# Finding a target density within crystals that contain carbon

Among 11 crystals that contain carbon, we look for a density of 2.989 g/cm³, allowing a tolerance of 0.300 g/cm³. The density is computed with PBE in GPAW, one candidate at a time.

For all candidates, the mean atomic mass is known in advance, as given in the following table.

| candidate | structure | mean atomic mass (u) |
|---|---|---|
| Si6GeC | Pm | 31.64 |
| VInC2 | P6_3mc | 47.45 |
| HfTaSiC | P4/mmm | 99.88 |
| GeSn3C2 | P3m1 | 75.46 |
| Zr2CN | R-3m | 52.12 |
| Nb2Si3C5 | P3m1 | 33.01 |
| HfWC2 | P-6m2 | 96.59 |
| Mo2Ge2SnC | P3m1 | 77.98 |
| Y2MgC2 | P-6m2 | 45.23 |
| Ge2C | I-4m2 | 52.42 |
| Ti2InC | P6_3/mmc | 55.64 |

Earlier results for crystals that contain carbon show that those with a higher mean atomic mass mostly have a higher density. This tendency guides the choice among the candidates. Starting with Y2MgC2, we obtain a density of 4.083 g/cm³. The result lies above the target. Moving to a lower mean atomic mass, we calculate Nb2Si3C5 (mean atomic mass 33.01 u) and find 4.558 g/cm³. The result for Nb2Si3C5 moved away from the target, against the rule of thumb, so the mean atomic mass is not all that counts. The search continues. With the result above the target, we continue with Si6GeC, whose mean atomic mass is lower at 31.64 u. It gives 2.920 g/cm³. The search thus ends with this crystal, which meets the target within the tolerance.